Target: a mean nearest-neighbour distance of 2.69 Å, within 0.02 Å, among 9 crystals of three elements. Method: MACE-MPA-0 in MACE, one candidate per run. The mean atomic mass of each candidate is already known and is listed below.

| candidate | mean atomic mass (u) |
|---|---|
| TiSn3S8 (R-3m) | 55.04 |
| NbAlC2 (P4/mmm) | 35.98 |
| Zr3HfO8 (Amm2) | 48.35 |
| Pb8SeS7 (P2/m) | 122.56 |
| TiTa2Ru3 (P-3m1) | 118.83 |
| CoNi3Si4 (R3) | 43.42 |
| TaNiSi4 (R-3m) | 58.66 |
| PdRu3Si4 (Amm2) | 65.25 |
| Ti3AuC (Pm-3m) | 70.52 |

For crystals of three elements, earlier results suggest that the mean atomic mass and the mean nearest-neighbour distance mostly rise together. Candidates with a higher mean atomic mass are therefore expected to have a larger mean nearest-neighbour distance.

Starting with CoNi3Si4, the calculated mean nearest-neighbour distance is 2.34 Å. The value is too low. We move to a higher mean atomic mass and take Ti3AuC (70.52 u), which gives 2.25 Å. Ti3AuC takes the value further from the target, not closer, which shows that the mean atomic mass is only part of the picture. The search carries on. Since the value is too low, the next crystal should have a higher mean atomic mass. The choice is TiTa2Ru3, at 118.83 u, and it yields 2.70 Å. With this the search is complete. This crystal meets the target of 2.69 Å within the tolerance.